Which pressure gives CsPbBr3 (cubic perovskite) a minimum direct gap of 0.856 eV? The tolerance is 0.030 eV. Runs with LDA in PySCF settle this. The structures used here come from an earlier relaxation with PBEsol. Runs are available only at the following settings: 0, 1.5, 3 and 4.5 GPa.

Run one is at 0 GPa. It gives 1.498 eV. The opening run used the extreme setting at one end. Its value lay above the target. The remaining candidates all lie on one side of it. Of these, 3 GPa comes next. It yields 1.064 eV. A straight line through the two latest points reaches the target at roughly 4.4 GPa. The setting 4.5 GPa comes closest. The run there gives 0.871 eV. The result matches the target of 0.856 eV within the tolerance. The search stops after three runs.

The runs are summarized below. The rows follow the sequence of calculations.

```
pressure (GPa)  minimum direct gap (eV)
0                                 1.498
3                                 1.064
4.5                               0.871
```